This search determines the biaxial strain in the (11-20) plane that gives BaTiO3 (R3m) a minimum direct gap of 2.23 eV within 0.02 eV. Each run is a TPSS calculation in VASP. The available settings are limited to -1.6, -0.8, 0, +0.8 and +1.6 %.

The initial run is at 0 %. It gives 2.07 eV.

A second run at +0.8 % is needed to establish the direction, since the first value is too low. It gives 2.24 eV.

This meets the target within the tolerance. The search ends after two runs.

From interpolation between the calculated points, 2.23 eV corresponds to roughly +0.753 %.